Exercise: setting the minimum direct gap of ZnCd3Te2Se2 (Cm) by changing the strain along [001] under uniaxial stress

In this exercise, we look for the strain along [001] under uniaxial stress at which ZnCd3Te2Se2 (Cm) has a minimum direct gap of 1.235 eV, to within 0.007 eV. The calculations use HSE06@PBE in GPAW 26.7.0. The atomic positions and cell shapes were relaxed with r2SCAN first. You can only run the calculation at the following settings: -3, -2, -1 and 0 %.

We start at −3 % and get 1.291 eV. With −1 %, the next run gives 1.221 eV. This is the only direction left, because the first run used the last setting at one end of the range and its value was too high. We know the target lies between the results at −3 % and −1 %. So we calculate at −2 %, between these two, and obtain 1.257 eV. The target of 1.235 eV sits between the results for −2 % and −1 %, but no setting lies between these two, and neither result is within the tolerance. The closest is −1 %, with 1.221 eV. A straight line through both results hits the target at about −1.4 %.